We have been determining, by calculation with PBE+D3(BJ) in GPAW, which biaxial strain in the (0001) plane gives HfSe2 (CdI2 type) a maximum zone-centre phonon frequency without LO shift of 232.91 cm⁻¹ to within 1.00 cm⁻¹. The calculations could only be carried out at -3, -1.5, 0, +1.5 and +3 %, so the answer has to be read from these settings.

At 0 %, the first calculation returned 220.24 cm⁻¹.

Since the value was below the target and one run alone gave no indication of direction, we tried -3 % next and obtained 232.46 cm⁻¹. The result matches the target of 232.91 cm⁻¹ within the tolerance, and with two runs made the search was finished.